Search among crystals of space group I-42m for a wanted Debye temperature

Which of 12 crystals of space group I-42m has a Debye temperature of 298.2 K, within 5.0 K? To answer this, the Debye temperature was calculated for one candidate at a time with PET-OMAD-S in UPET 0.3.1. Each candidate's mean atomic mass, known before the search, is shown below.

```
candidate    mean atomic mass (u)
GaCd2AgSe4                   89.8
GaAl3As4                     56.3
TlCd2AgSe4                  106.6
Rb3VO8                       36.3
AlAgHg2Se4                  106.5
Cs2HgSnTe4                  136.9
ZnCu2GeSe4                   72.6
Ga4SbAs3                     78.2
Al4Ga4Sb6PN                  72.6
Mg2AlAgSe4                   62.4
Cu2ZnSnS4                    54.9
LiZn2InSe4                   71.1
```

In earlier results for crystals of space group I-42m, a higher mean atomic mass usually came with a lower Debye temperature. Candidates were selected with this in mind.

To begin, GaAl3As4 is taken, giving a Debye temperature of 349.5 K.

As the value is above the target, Ga4SbAs3 is chosen next for its higher mean atomic mass of 78.2 u, and it gives 298.9 K.

Hence this crystal is the one being looked for, and no further candidates need to be examined.